Which crystal has a formation energy of 0.68 eV/atom, within 0.10 eV/atom? There are 8 crystals of four elements to choose from. We calculate the formation energy for one at a time, with PBE in CP2K. The mean atomic mass is known in advance for each crystal. Here are the values.

\begin{tabular}{lr}
\hline
candidate & mean atomic mass (u) \\
\hline
Ta2NbPO10 (Pm) & 46 \\
NbSi3Ge3C (R3m) & 51 \\
Ca2TiGeO6 (P4/mmm) & 30 \\
ReMoSe2C2 (P2/m) & 77 \\
CaSc2ZrO6 (R3) & 32 \\
Sc5Ga2InN8 (P1) & 37 \\
Lu2ScAlO6 (P4/mmm) & 52 \\
ZrTi6TaSi8 (Pmm2) & 49 \\
\hline
\end{tabular}

Earlier results for crystals of four elements show that those with a higher mean atomic mass mostly have a higher formation energy. We use this to choose the next candidate.

1. First we calculate Ca2TiGeO6. This gives -2.60 eV/atom.
2. The result lies below the target. So we turn to NbSi3Ge3C, which has a higher mean atomic mass of 51 u. Its value is 0.35 eV/atom.
3. Draw a straight line through the last two points. It meets the target near a mean atomic mass of 53 u. The closest remaining candidate is Lu2ScAlO6 (52 u). The result is -2.96 eV/atom.
4. The value for Lu2ScAlO6 went away from the target. The mean atomic mass is clearly not the only factor. The search continues. We are too low. A crystal with a higher mean atomic mass should help. ReMoSe2C2 has 77 u and gives 0.63 eV/atom.

So this is the crystal we wanted. The search took four runs.